**Finding the strain along [110] under uniaxial stress that gives Si3Sn (P-4m2) a chosen volume per atom**

We seek the strain along [110] under uniaxial stress at which Si3Sn (P-4m2) has a volume per atom of 24.036 Å³, within 0.010 Å³. The calculations use PET-OMat-S in UPET. The search is limited to the settings 0, +0.75, +1.5 and +2.25 %.

First run: at 0 %, the value is 23.817 Å³. The value so far is too low. We know that stretching a crystal usually gives it more volume. The next setting is therefore +1.5 %. It gives 23.964 Å³. A linear estimate puts the target at about +2.23 %. The closest setting we can use is +2.25 %. This yields 24.040 Å³. That lies within the tolerance. The search took three runs.